The search covers 8 crystals of three elements and seeks a degree of spin polarisation near the Fermi level of 73.3 %, within 2.0 %. The degree of spin polarisation near the Fermi level of each candidate is calculated separately with RPBE in GPAW. The mean atomic mass of each candidate is already known and is listed below.

```
candidate     structure  mean atomic mass (u)
MnNiGe         P6_3/mmc                    62
Co2AgSn           F-43m                    86
LaMn2Si2         I4/mmm                    61
HfCoSi     half-Heusler                    89
Mn2TeO             P3m1                    63
HfRuN2           P4/mmm                    77
HfCrN2           P4/mmm                    65
TiInAs2            P3m1                    78
```

The choice of candidates is guided by earlier results for crystals of three elements, in which a higher mean atomic mass mostly coincides with a higher degree of spin polarisation near the Fermi level.

1. The search starts with HfCrN2, whose degree of spin polarisation near the Fermi level comes out as 34.3 %.
2. This result is too low, so the next candidate has a higher mean atomic mass: Co2AgSn, with 86 u. It gives 72.5 %.

This crystal fulfils the condition, which concludes the search.